We searched 10 crystals that contain ruthenium for one with a formation energy of -0.474 eV/atom (within 0.080 eV/atom). Candidates were calculated one after another with PBE in Quantum ESPRESSO. The mean atomic mass was already known for every candidate and is listed below.

| candidate | mean atomic mass (u) |
|---|---|
| Pt2Ru3 (P-3m1) | 139 |
| NaLaRu2O6 (Amm2) | 46 |
| Zr3VRu3Si2 (P-62m) | 76 |
| PtRuSiGe (P2_1) | 99 |
| TaAlNiRu (P4mm) | 92 |
| Ca2HfRuO6 (C2/m) | 46 |
| Hg3Ru9BC2 (P-3m1) | 103 |
| NbRu2N3 (P-3m1) | 56 |
| HfRu2N3 (P-3m1) | 70 |
| Al2CoRu (P4/mmm) | 53 |

The choice followed earlier results for crystals that contain ruthenium, in which a higher mean atomic mass was mostly accompanied by a higher formation energy.

The first candidate was NaLaRu2O6, and its formation energy came out as -1.655 eV/atom. Since the result was too low, we chose Zr3VRu3Si2, with a higher mean atomic mass (76 u). Its result was -0.720 eV/atom. From a linear estimate through the last two results, the target lay near a mean atomic mass of 84 u. Of the candidates left, TaAlNiRu came closest with 92 u. It gave -0.459 eV/atom. So this was the crystal in question, found after three runs.